Target: a Young's modulus of 87.36 GPa, within 10.00 GPa. Candidates: 9 crystals with the rock-salt structure. Method: PET-MAD-S 1.6 in UPET, one candidate per run. The volume per atom of every candidate is known from earlier calculations:

| candidate | volume per atom (Å³) |
|---|---|
| AlN | 8.2 |
| ZnTe | 23.5 |
| MgO | 9.3 |
| LiI | 26.8 |
| YP | 23.0 |
| LuN | 13.1 |
| TiP | 15.5 |
| TiN | 9.5 |
| ZrGe | 20.4 |

Within crystals with the rock-salt structure, earlier results indicate that the Young's modulus is mostly lower where the volume per atom is larger. This guides which candidate comes next. For TiP, the first candidate, the Young's modulus comes out as 187.62 GPa. The value exceeds the target, which points to a larger volume per atom. YP, with 23.0 Å³, gives 143.95 GPa. Above the target. Next is LiI, whose volume per atom is larger at 26.8 Å³, giving 36.48 GPa. The last two results, joined by a straight line, place the target at a volume per atom of about 25.0 Å³. ZnTe, at 23.5 Å³, is nearest and gives 79.95 GPa. The search ends here. This crystal meets the target of 87.36 GPa.